At what biaxial strain in the (001) plane does the mean nearest-neighbour distance of PtSn2 (fluorite) reach 2.783 Å, within 0.001 Å? To be settled by PBEsol calculations in VASP. Only -2.4, -1.6, -0.8 and 0 % can be run, and nothing else is available.

The first calculation, at 0 %, comes out at 2.794 Å. −0.8 % next, because the value is too high and stretching a crystal usually moves its atoms apart. Result: 2.788 Å. From a linear estimate the target lies at about −1.47 %. The run at −1.6 %, as near as is available, gives 2.783 Å. Inside the tolerance, so search finished. Total: three runs.

Each of the runs above appears in the following table, in chronological order.

```
strain (%)  mean nearest-neighbour distance (Å)
0                                         2.794
−0.8                                      2.788
−1.6                                      2.783
```